Which of 12 crystals that contain tellurium has an effective hole mass of 0.78 mₑ, to within 0.03 mₑ? To answer this, the effective hole mass is calculated for individual candidates in turn, using r2SCAN+D3(BJ) in VASP.

Earlier calculations provide the band gap for each candidate. These values are given in the following table.

```
candidate    structure  band gap (eV)
TeH4CN2       P2_12_12            2.3
Bi2Sb2Te5Se        R3m            0.5
P2Te2S            R-3m            0.5
Ga4TeSeS2         P3m1            0.8
WMoTeSe2S           Pm            0.8
W2TeS3          Pmc2_1            1.0
W4TeSe3S4           Pm            0.9
Hg2TeO3           Pma2            2.3
In8TeSe4S3        P3m1            0.6
Sb8Te5SeS6          Pm            0.6
Ga6TeSe5            Cm            1.3
Ga3Te2S           C2/m            1.3
```

Among crystals that contain tellurium, a larger band gap has in earlier results mostly gone with a larger effective hole mass. The choice of candidates is guided accordingly.

The search begins with W2TeS3. Its effective hole mass is calculated as 0.83 mₑ. To lower the result, the next crystal has a smaller band gap: W4TeSe3S4, at 0.9 eV. Its calculation gives 0.79 mₑ. This is the crystal in question, and no further candidates are examined.